For Ti9Nb (P-6m2), the mean nearest-neighbour distance is to be brought to 2.888 Å within 0.003 Å by choosing the strain along [0001] under uniaxial stress. Runs use PET-MAD-S 1.6 in UPET. The choice is restricted to -3, -1.5, 0, +1.5 and +3 %.

At +3 %, the first calculation gives 2.912 Å. So far the result is too high. It is known that stretching a crystal usually moves its atoms apart. The search therefore moves to +1.5 %, which gives 2.910 Å. The step was in the right direction but fell short. A run at 0 % gives 2.889 Å. This is close enough, and the search ends.